The aim was to find the strain along the line at right angles to a shortest lattice vector under uniaxial stress that brings the minimum direct gap of MoSe2 (single layer) to 2.04 eV, within 0.01 eV. I calculated it with HSE06 in VASP 6.6.1. The crystal structures come from an earlier relaxation with PBEsol. The answer has to come from runs at 0, +0.5, +1 and +2 %, as I cannot run at any other setting.

My first run was at +2 %, and the result is 1.96 eV.

The first run was at an extreme setting and gave a value that was too low. Only settings on one side of it remain, so I continued with +1 %, which gives 2.01 eV.

A straight line through the last two runs reaches the target at about +0.40 %. The nearest setting available is +0.5 %, which gives 2.04 eV.

That result lies close enough to the target of 2.04 eV, and the search stops after three runs.